Question: which of these 8 crystals of space group R-3c that contain oxygen reaches an isotopically pure lattice thermal conductivity at 300 K of 35 W/(m K), within 2 W/(m K)? We answer it with PBEsol in VASP 6.6.1, one candidate per run. For each candidate, the transverse speed of sound is known from earlier work. Here are the values.

| candidate | transverse speed of sound (km/s) |
|---|---|
| ScBO3 | 4.832 |
| Al2O3 | 6.250 |
| TeO3 | 4.013 |
| LuBO3 | 3.093 |
| CaCO3 | 3.458 |
| InBO3 | 3.622 |
| AlBO3 | 6.319 |
| ZnCO3 | 3.524 |

For crystals of space group R-3c that contain oxygen, earlier results show that a higher transverse speed of sound mostly goes with a higher isotopically pure lattice thermal conductivity at 300 K. We use this to pick the next candidate.

The first candidate is AlBO3. The calculation gives 43 W/(m K).

The result is too high. Next comes a crystal with a lower transverse speed of sound. We take Al2O3 (6.250 km/s) and get 35 W/(m K).

This is the crystal we were looking for.